The goal is a band gap of 0.31 eV for VGaC2 (P3m1), with a tolerance of 0.01 eV, and the setting we vary is the strain along [0001] under uniaxial stress. Each run is a PBE calculation in VASP 6.6.1. Runs exist for -2.25, -1.5, -0.75 and 0 %. Those are the only settings we can pick from.

We start at -1.5 % and get 0.35 eV. That's over the target, and a single run doesn't show the direction. So we try 0 %, and that gives 0.43 eV.

A straight line through the last two results hits the target at roughly -2.25 %. The nearest setting to that is -2.25 %, which gives 0.31 eV. That meets the target of 0.31 eV within the tolerance. The search took three runs in total.